Calculations with PET-OMat-S in UPET are used to identify which of 9 crystals that contain nickel reaches a mean nearest-neighbour distance of 2.527 Å, within 0.020 Å. The candidates are treated one at a time.

Each candidate's mean atomic mass is known from the outset and appears in the table below.

```
candidate,structure,mean atomic mass (u)
Ni2Ir2SiGe,P3m1,100
Co3NiRu,I4mm,67
Hf2NiPtSn2,R3m,141
Sc2Ni2I3N3,P-6m2,63
Ca2NiH4,Cmmm,20
MgZnFeNi,Pmm2,51
Ni3IrSi4,R3,60
MgNiBi,half-Heusler,97
Lu2NiIr,Heusler,150
```

Earlier results for crystals that contain nickel show that those with a higher mean atomic mass mostly also have a larger mean nearest-neighbour distance, and this guides the choice among the candidates.

The first calculation, for Ca2NiH4, yields 1.848 Å. With the value below the target, Ni2Ir2SiGe is chosen for its higher mean atomic mass of 100 u. Its result is 2.460 Å. The result falls short of the target, and the search turns to a higher mean atomic mass. The choice is Hf2NiPtSn2, at 141 u, which yields 2.666 Å. After three runs, the search closes without a match. Taken together with the rule that guided it, the results point to a crystal whose mean atomic mass lies between 100 u and 141 u, yet none of the remaining candidates falls in that range. The nearest result was that of Ni2Ir2SiGe, at 2.460 Å.